Adjustment of biaxial strain in the (010) plane to set the mean nearest-neighbour distance of Ti4CN3 (C2/m)

Target: a mean nearest-neighbour distance of 2.0871 Å for Ti4CN3 (C2/m), to within 0.0030 Å. Variable: biaxial strain in the (010) plane. Calculations: GFN1-xTB, tblite 0.8.0. Calculations are available only at -2, -1, 0, +1 and +2 %.

Run 1: −1 %, result 2.0681 Å. The result is too low. The next setting, 0 %, was taken on the side indicated by the fact that stretching a crystal usually moves its atoms apart. It gave 2.0875 Å. This satisfies the tolerance for the target value 2.0871 Å, and the search ends after two runs. Interpolation between the runs puts the exact value of 2.0871 Å at about −0.02 %.